For InCuO2 (R-3m), we look for the thickness of a film with (11-20) faces that gives a mean nearest-neighbour distance of 1.9249 Å (within 0.0009 Å). Calculations with PBE in VASP will tell us. Runs are possible at 5, 6.7, 8.4 and 10.1 Å, and at no other setting.

We begin with a run at 5 Å. It returns 1.9069 Å. We started at the extreme setting. The value was too low. So we can only move in one direction, and 6.7 Å comes next. It gives 1.9191 Å. The last step went the right way, but not far enough. So we go further, to 8.4 Å. It gives 1.9219 Å. We moved toward the target but stopped short. The next run is at 10.1 Å, further on. The result is 1.9253 Å. This is within the tolerance, and the search ends. In total we made four runs.

The runs above are summarised below. Read the table from top to bottom to follow the order of work.

| thickness (Å) | mean nearest-neighbour distance (Å) |
|---|---|
| 5 | 1.9069 |
| 6.7 | 1.9191 |
| 8.4 | 1.9219 |
| 10.1 | 1.9253 |